This section determines the biaxial strain in the (110) plane that brings the in-plane stress of Ba2TiSnO6 (P4/mmm) to −2.2 GPa within 0.3 GPa. The calculations use PET-OMat-S in UPET. The calculations cover only the settings -1, -0.5, +0.5 and +1 %.

A first calculation at +0.5 % returns 1.5 GPa. So far the value is too high. Given that more stretching needs more tensile stress, the search turns to −1 %, where the calculation yields −3.3 GPa. A straight line through the last two runs reaches the target at about −0.66 %. The nearest available setting is −0.5 %, and it gives −1.6 GPa. The settings −1 % and −0.5 % are neighbours, and the target −2.2 GPa lies between their results, yet neither result falls within the tolerance. The closer of the two is −0.5 %, with −1.6 GPa. A straight line between the two results reaches the target at about −0.68 %.

The table that follows records each of these runs, arranged in the order in which they took place.

| strain (%) | in-plane stress (GPa) |
|---|---|
| 0.5 | 1.5 |
| −1 | −3.3 |
| −0.5 | −1.6 |